The aim of this search is to find the strain along [11-20] under uniaxial stress at which the mean nearest-neighbour distance of ZrSe2 (CdI2 type) reaches 2.6721 Å, within 0.0010 Å. The question is answered with PBE+D3(BJ) calculations in VASP 6.6.1. Runs can be carried out only at -4.5, -3, -1.5 and 0 %, so the answer has to be found among these settings.

Starting at 0 %, the calculation returns 2.6860 Å. Stretching a crystal usually moves its atoms apart, as is known from physics. With the current value too high, this fixes the side on which the next setting lies, and -3 % was therefore run. Its result was 2.6725 Å. This is close enough to the target to end the search, which took two runs in total.